ScSb (rock salt): vary strain along [001] under uniaxial stress until the uniaxial stress is -1.7 GPa (tolerance 0.4 GPa). Calculated with LDA using SIESTA 5.4.2. Runs are available only at -2, -1, +1 and +2 %.

The first calculation, at +2 %, gives 3.1 GPa. Because more stretching needs more tensile stress, a value that is too high calls for a step toward +1 %. Run at +1 %: 1.6 GPa. A line through the last two results gives about -1.2 %. Nearest setting is -1 %, result -1.9 GPa. The result is close enough to -1.7 GPa. Search ends.